Let me now determine at which pressure the electronic permittivity of AlAs (zinc blende) equals 9.42 to within 0.01. I calculate it with PBEsol, running VASP 6.6.1. My calculations are limited to the following settings: 0, 1, 2 and 3 GPa.

At 0 GPa I obtain 9.57.

My first run used a setting at one end of the range, and the value came out too high. That leaves settings on one side only, so I try 2 GPa next, which gives 9.42.

The result lies within the tolerance of the target, so I am done after two runs.